# Dependence of the density of Co2NiPdGe4 (Pm) on biaxial strain in the (001) plane

We searched for the biaxial strain in the (001) plane at which the density of Co2NiPdGe4 (Pm) equals 8.588 g/cm³ to within 0.007 g/cm³. All runs used PET-MAD-S 1.6 as implemented in UPET 0.3.1. Calculations are available only at -0.75, 0, +0.75 and +1.5 %.

The first run, at 0 %, gave 8.636 g/cm³. So far the result is too high. It is known that stretching a crystal usually lowers its density. The search therefore moves to +0.75 %. There the value is 8.586 g/cm³. This meets the tolerance. In total, the search required two runs. Between the runs, the value of 8.588 g/cm³ would be reached at roughly +0.720 %.